The volume per atom as a selection criterion for crystals that contain yttrium

The task is to find, among 10 crystals that contain yttrium, one with a volume per atom of 25.960 Å³ ± 0.500 Å³. Candidates are calculated one after another with SevenNet-0 in SevenNet.

For every candidate, the mean atomic mass is known in advance:

<table>
<tr><th>candidate</th><th>structure</th><th>mean atomic mass (u)</th></tr>
<tr><td>YMgTl</td><td>P-62m</td><td>105.86</td></tr>
<tr><td>Y3InP4</td><td>Pm-3m</td><td>63.18</td></tr>
<tr><td>YPtBi</td><td>half-Heusler</td><td>164.32</td></tr>
<tr><td>Y2Ti2O7</td><td>C2/m</td><td>35.05</td></tr>
<tr><td>YScO3</td><td>Pnma</td><td>36.37</td></tr>
<tr><td>Y2ScAlO6</td><td>P-6m2</td><td>34.57</td></tr>
<tr><td>YTaO4</td><td>P-4m2</td><td>55.64</td></tr>
<tr><td>KYZn6P5</td><td>I4mm</td><td>51.93</td></tr>
<tr><td>LuYSc2O6</td><td>P-6m2</td><td>44.98</td></tr>
<tr><td>YInN2</td><td>P4/nmm</td><td>57.94</td></tr>
</table>

Earlier results for crystals that contain yttrium show that those with a higher mean atomic mass mostly have a larger volume per atom. This guides the choice of the next candidate.

The first run is for Y2Ti2O7 and gives 15.144 Å³.

The result lies below the target, which points to a higher mean atomic mass. The next candidate is YMgTl, with 105.86 u, and it gives 25.850 Å³.

That is within the tolerance, so this is the crystal the search was meant to find.